Which of the crystals that contain gallium has the wanted band gap?

We search 13 crystals that contain gallium for a band gap of 3.560 eV, within 0.100 eV, calculating one candidate after another with PBEsol+D3 as implemented in GPAW. Before these calculations, all structures were relaxed with PBE. Below we list the mean atomic mass, which is already available for all candidates.

```
candidate              mean atomic mass (u)
Al2GaInCd2O8 (Pm)                     42.24
AlGa2As2P (Imm2)                      57.87
GaCuBS4 (I-4)                         38.90
Al2Ga2P3N (C2)                        37.54
GaInO3 (R-3)                          46.51
GaInAsN (Pmm2)                        68.37
GaIn2Sb3 (P3m1)                      110.77
AlGaSbAs (I2_12_12_1)                 73.35
Al2Ga2P3N (Pm)                        37.54
GaInO3 (R32)                          46.51
AlGaO3 (R3)                           28.94
Mg2Al3GaO8 (C2/m)                     23.38
AlGaInAs3 (P3m1)                      72.72
```

Looking at earlier results for crystals that contain gallium, a higher mean atomic mass usually comes with a smaller band gap. The search makes use of this.

The first candidate is Al2GaInCd2O8, with a band gap of 0.814 eV.

The value falls short, so we move to AlGaO3, with a lower mean atomic mass of 28.94 u, and obtain 3.557 eV.

It therefore matches the target of 3.560 eV, and the search is complete.